Target: a volume per atom of 10.61 Å³ for Ga2CoO4 (spinel), within 0.01 Å³. The strain along [110] under uniaxial stress is varied in SevenNet-0+D3(BJ) runs with SevenNet 0.13.0. Settings are limited to -1, 0, +1 and +2 %.

The search starts at 0 %, which gives 10.64 Å³.

The value so far is too high. Since stretching a crystal usually gives it more volume, the next run uses -1 %, which gives 10.61 Å³.

This meets the target of 10.61 Å³ within tolerance, and no further runs are needed.